### Target density of NbIr2BiS8 (Pmn2_1) and the biaxial strain in the (001) plane that yields it

We search for the biaxial strain in the (001) plane at which the density of NbIr2BiS8 (Pmn2_1) reaches 6.419 g/cm³ within 0.010 g/cm³, using r2SCAN+D3(BJ) calculations in the unnamed code. The available settings are limited to -2, -1, 0, +1 and +2 %.

Our starting point is 0 %, with a result of 6.341 g/cm³. So far the result is too low. From physics, stretching a crystal usually lowers its density. This points to -1 %, and the run gives 6.415 g/cm³. This value is within the tolerance, which ends the search.